At which thickness of a film with (10-10) faces does the band gap of AlN (wurtzite) come to 3.224 eV, within 0.009 eV? We find out with r2SCAN in VASP 6.6.1. We restrict the search to the settings we can compute, which are 8.1, 10.8, 13.5 and 16.2 Å.

The search starts at 16.2 Å, with a result of 3.260 eV. The first run used a setting at one end of the range and gave a value that is too high. Only settings on one side remain. The next run therefore uses 10.8 Å, which gives 3.175 eV. Between 10.8 Å and 16.2 Å the value crosses the target. At 13.5 Å, inside this range, we find 3.228 eV. This meets the target of 3.224 eV. The search ends.